Finding a crystal with a chosen maximum zone-centre phonon frequency without LO shift among crystals that contain rubidium

Using PBEsol in the unnamed code, we work through 11 crystals that contain rubidium, one at a time, in search of a maximum zone-centre phonon frequency without LO shift of 524 cm⁻¹ within 30 cm⁻¹. The following table shows the mean nearest-neighbour distance of each candidate, taken from earlier calculations.

| candidate | structure | mean nearest-neighbour distance (Å) |
|---|---|---|
| Rb2PdC2 | P-3m1 | 2.154 |
| RbBiF6 | R-3 | 2.136 |
| RbNbO3 | P4mm | 2.079 |
| Cs5RbCl6 | P-3m1 | 3.410 |
| Rb2PbO2 | P2_12_12_1 | 2.400 |
| RbCaF3 | cubic perovskite | 2.402 |
| RbSr2AsBr2 | P-6m2 | 3.210 |
| Rb2SnCl6 | Fm-3m | 2.696 |
| ThRbCuS3 | Cmcm | 2.564 |
| RbV2O5 | Pmmn | 1.870 |
| RbMgF3 | cubic perovskite | 2.199 |

Earlier results establish a rule that holds for crystals that contain rubidium: as the mean nearest-neighbour distance rises, the maximum zone-centre phonon frequency without LO shift mostly falls. This rule steers the search.

For the first candidate, RbV2O5, the calculation yields 1020 cm⁻¹.

To bring the result down, we take a crystal with a larger mean nearest-neighbour distance, namely Rb2PbO2 at 2.400 Å. Its result is 517 cm⁻¹.

The result matches the target within the tolerance, which identifies this crystal as the one sought.